# Screening crystals that contain selenium for a specified transverse speed of sound

Which of 9 crystals that contain selenium has a transverse speed of sound of 2.48 km/s, within 0.04 km/s? The transverse speed of sound is calculated with SevenNet-0 in SevenNet 0.13.0, one candidate at a time. For all candidates the mean atomic mass is known and listed below.

```
candidate            mean atomic mass (u)
Zn3CdSeS3 (R3m)                     60.46
InAuTeSe (R3m)                     129.59
Mg3ZnSe4 (Cmmm)                     56.77
Mg5SeS4 (I4/mmm)                    32.87
Cd2SnSe3 (P-3m1)                    96.74
In2TeSe (P4/mmm)                   109.05
ZnCd4Te4Se (R3m)                   110.44
CoAg2GeSe4 (Pmn2_1)                 82.90
Sn3TeSe2 (P-3m1)                   106.95
```

Among crystals that contain selenium, those with a higher mean atomic mass have mostly had a lower transverse speed of sound in earlier results, and the search uses this.

1. For CoAg2GeSe4, the first candidate, the transverse speed of sound is 1.41 km/s.
2. The value lies below the target, so Mg5SeS4 is chosen for its lower mean atomic mass, 32.87 u. It yields 3.42 km/s.
3. Drawing a straight line through the two most recent results points to a mean atomic mass of roughly 56.27 u. Among the candidates left, Mg3ZnSe4 lies closest, at 56.77 u, and its calculation returned 2.49 km/s.

This meets the target within the tolerance, so the search ends here with this crystal.